The target is an ionisation energy of 4.8 eV, with a tolerance of 0.2 eV, among 12 films with (111) faces. Each candidate is calculated separately with HSE06 in VASP 6.6.1. These runs start from structures that had already been relaxed with PBE.

Here is the band gap of each candidate, taken from earlier calculations:

| candidate | crystal structure | film | band gap (eV) |
|---|---|---|---|
| Sr3H2F4(111) | – | 10 Å, H at the surface | 5.35 |
| Sr3Cl2F4(111) | – | 10 Å, Cl at the surface | 6.79 |
| Ag2O(111) | Pn-3m | 5.6 Å | 1.58 |
| Ge(111) | diamond | 16.6 Å, H-capped | 0.84 |
| Rb2SnBr6(111) | Fm-3m | 6.4 Å | 2.77 |
| Cu2O(111) | Pn-3m | 7.4 Å | 1.88 |
| MgTe2(111) | Pa-3 | 12.3 Å | 1.38 |
| SrF2(111) | – | 10 Å, F at the surface | 8.10 |
| Sr3H4Cl2(111) | – | 10 Å, Cl at the surface | 3.08 |
| Sr3H4Br2(111) | – | 10 Å, Br at the surface | 3.00 |
| Si(111) | diamond | 15.8 Å, H-capped | 1.57 |
| SrH2(111) | – | 10 Å, H at the surface | 2.59 |

Among films with (111) faces, a larger band gap has mostly gone with a higher ionisation energy in earlier results, so the next candidate is chosen accordingly.

1. I started with SrF2(111) and got an ionisation energy of 9.2 eV.
2. That is too high, so the next pick has a smaller band gap: Ag2O(111), with 1.58 eV. It gives 6.1 eV.
3. The result is above the target, so I moved to a crystal with a smaller band gap, namely Ge(111) at 0.84 eV. It gives 4.7 eV.

That result is within the tolerance of the target, so this is the crystal the search was after.